Task: among 14 films with (100) faces that contain lead, find one with a work function of 3.695 eV, within 0.040 eV. Method: PBEsol. Program: the unnamed code. One candidate per run.

The mean nearest-neighbour distance of every candidate is known from earlier calculations:

```
candidate            crystal structure                     film  mean nearest-neighbour distance (Å)
Ga2Pd4PbSb(100)                      –   7 Å, Pb at the surface                                 2.53
PbSe2(100)                      I4/mcm                    6.4 Å                                 2.59
Hf2Ge3Pb(100)                        –   8 Å, Pb at the surface                                 2.73
Pt4Si2GePb(100)                      –   7 Å, Pb at the surface                                 2.44
Sn4Pb(100)                       I-4m2                    4.7 Å                                 2.97
Ge2SnPb2C(100)                   I-4m2                    6.2 Å                                 2.40
Pb3Te2S(100)                    I4/mmm                    6.7 Å                                 2.98
PaPbSb(100)                          –   9 Å, Pb at the surface                                 3.07
Ge4Sn3Pb(100)                        –  11 Å, Pb at the surface                                 2.72
Co3Ru3Si3Ge2Pb(100)                  –  14 Å, Pb at the surface                                 2.35
InPb4Te5(100)                   I4/mmm                    9.0 Å                                 3.01
Si2Ge2SnPbN8(100)                    –  14 Å, Pb at the surface                                 1.82
La3Pb7(100)                       Cmmm                    7.1 Å                                 3.31
Sn3Pb2Sb5(100)                       –  15 Å, Pb at the surface                                 3.02
```

The choice uses a trend seen before in films with (100) faces that contain lead. Crystals of this kind with a larger mean nearest-neighbour distance mostly have a smaller work function.

Start with Ge4Sn3Pb(100). The run gives 3.992 eV. The result is too high. Next is a crystal with a larger mean nearest-neighbour distance: InPb4Te5(100), with 3.01 Å. It gives 4.057 eV. InPb4Te5(100) moved the value away from the target, against the rule of thumb. The mean nearest-neighbour distance alone does not decide the result. The search continues. Being too high, this led us to a candidate with a larger mean nearest-neighbour distance, namely La3Pb7(100) (3.31 Å), for which the calculation gives 3.715 eV. The result is within the tolerance. This crystal is the answer. The search took three runs.